A series of PET-OMat-S calculations with UPET 0.3.1 was used to identify the pressure at which the volume per atom of AlBN2 (P3m1) comes to 8.22 Å³, within 0.01 Å³. Calculations are available only at the following settings: 0, 2, 4 and 8 GPa.

An initial calculation at 0 GPa yields 8.36 Å³.

Because pressure lowers the volume per atom, a value that is too high indicates on which side the target lies. The next run was therefore made at 4 GPa and yielded 8.22 Å³. This agrees with the target of 8.22 Å³ within the tolerance, and the search ends after two runs.